# Setting the volume per atom of GeTe (R3m) through the biaxial strain in the (0001) plane

For GeTe (R3m), the biaxial strain in the (0001) plane is sought at which the volume per atom comes to 25.910 Å³ within 0.040 Å³. The runs use PBEsol in VASP. Calculations are available only at the following settings: -3, -2, -1 and 0 %.

The first run, at 0 %, gives 26.172 Å³. The value so far is too high. Since stretching a crystal usually gives it more volume, the next run uses -2 %, which gives 25.620 Å³. The last two runs, joined by a straight line, meet the target at about -0.9 %. The run at -1 %, the nearest available, gives 25.895 Å³. The target of 25.910 Å³ is thus met within the tolerance, and the search stops here.